Target for BaZrCuO4 (I4mm): a lattice parameter c of 12.885 Å, within 0.020 Å. I change the pressure and calculate each setting with PBE in SIESTA 5.4.2. I can only run the calculations at 0, 2, 4 and 8 GPa.

The first run, at 0 GPa, gives 13.017 Å. So far the result is too high. I know that pressure usually shortens the lattice parameters, so the next setting to try was 4 GPa. It gave 12.844 Å.

Target bracketed by 0 GPa and 4 GPa. Next run at 2 GPa, in between: 12.928 Å. I have to stop without a match. The target of 12.885 Å falls between the results for 2 GPa and 4 GPa, and no setting lies between those two. Neither result is close enough. 4 GPa comes nearest, at 12.844 Å. Interpolating linearly, the target would be reached at about 3.0 GPa.

I list every run so far below, in the order in which it was made.

| pressure (GPa) | c (Å) |
|---|---|
| 0 | 13.017 |
| 4 | 12.844 |
| 2 | 12.928 |